## Finding the biaxial strain in the (001) plane at which LiZnP (half-Heusler) reaches a target minimum direct gap

For LiZnP (half-Heusler), which biaxial strain in the (001) plane brings the minimum direct gap to 1.403 eV? We accept a result within 0.020 eV. Calculations are done with PBE, using SIESTA. Runs are possible only at -2, -1, 0, +1 and +2 %.

The first run is at 0 %. It gives 1.521 eV.
That is above the target. A single run cannot tell the direction, so we also try +1 %. It gives 1.396 eV.
This is within the tolerance. The search ends after two runs.